## C (diamond): finding the strain along [001] under uniaxial stress that gives the wanted shear modulus

Question: at which strain along [001] under uniaxial stress does the shear modulus of C (diamond) reach 516.20 GPa, within 2.00 GPa? Calculations with PBEsol in Quantum ESPRESSO 7.5 are used to find out. Runs can be done only at -1, 0, +1 and +2 %.

First run at 0 %: 527.57 GPa. The value is above the target. To learn the direction, -1 % is tried next and gives 534.55 GPa.

A straight line through the last two runs reaches the target at about +1.6 %. The nearest available setting is +2 %, which gives 512.59 GPa. The target lies between the results at 0 % and +2 %, so +1 % is next. It gives 520.29 GPa. Neighbouring settings +1 % and +2 % bracket 516.20 GPa, and neither result is within the tolerance. So no setting is found. +2 % comes closest with 512.59 GPa. Interpolating linearly gives about +1.5 % for the target.

In the order they were carried out, the runs were as follows.

| strain (%) | shear modulus (GPa) |
|---|---|
| 0 | 527.57 |
| -1 | 534.55 |
| 2 | 512.59 |
| 1 | 520.29 |